This section describes how I searched 8 crystals that contain bismuth for a maximum zone-centre phonon frequency without LO shift of 530.1 cm⁻¹ (within 20.0 cm⁻¹), computing the maximum zone-centre phonon frequency without LO shift for each candidate in turn with r2SCAN in the unnamed plane-wave code. Earlier calculations provide the mean nearest-neighbour distance for each candidate, as listed in the following table.

```
candidate    structure  mean nearest-neighbour distance (Å)
Cs2BiSbO4           C2                               2.2662
InBi       zinc blende                               2.9257
GdBi2ClO4       P4/mmm                               2.3983
InBi          wurtzite                               2.9230
Ag2BiSbO4           C2                               2.0617
Na2BiSbO4           C2                               2.1081
GaBi         rock salt                               2.9664
K2BiSbO4            C2                               2.1906
```

In earlier results for crystals that contain bismuth, the ones whose mean nearest-neighbour distance is larger mostly have a maximum zone-centre phonon frequency without LO shift that is lower. This trend, which I apply only within crystals that contain bismuth, guided the choice.

The first candidate is GaBi, whose maximum zone-centre phonon frequency without LO shift comes out as 105.2 cm⁻¹. The value is below the target. Moving to a smaller mean nearest-neighbour distance, I calculated Cs2BiSbO4, whose mean nearest-neighbour distance is 2.2662 Å, and found 613.8 cm⁻¹. Linearly, the last two results suggest a mean nearest-neighbour distance of roughly 2.3814 Å. The nearest remaining candidate, GdBi2ClO4 (2.3983 Å), gives 539.4 cm⁻¹. That is within the tolerance of the target, and I stopped the search at this crystal.